## Identification among crystals of space group R3m of a crystal with a given band gap

Which of 10 crystals of space group R3m has a band gap of 2.3 eV, to within 0.1 eV? Candidates are calculated one after another with HSE06 in VASP 6.6.1. The structural parameters on which these values rest were obtained in an earlier relaxation with PBE+D3(BJ). Each candidate is listed below with its previously known mean atomic mass.

| candidate | mean atomic mass (u) |
|---|---|
| MoSe2 | 85 |
| InSbSe3 | 95 |
| Zn2NCl | 45 |
| InBi2SbSe6 | 113 |
| LiInPCl | 47 |
| GaSe | 74 |
| AlSbTeSe2 | 87 |
| Hg2AsI | 151 |
| Ga3P3H2 | 38 |
| Mg2AsI | 63 |

The search is guided by earlier results for crystals of space group R3m: in these, a higher mean atomic mass is mostly accompanied by a smaller band gap.

The first candidate is AlSbTeSe2, whose band gap comes out as 0.5 eV. Too low. The search turns to Ga3P3H2, whose mean atomic mass of 38 u is lower, and finds 2.3 eV. This crystal therefore meets the target of 2.3 eV within the tolerance and is the one sought.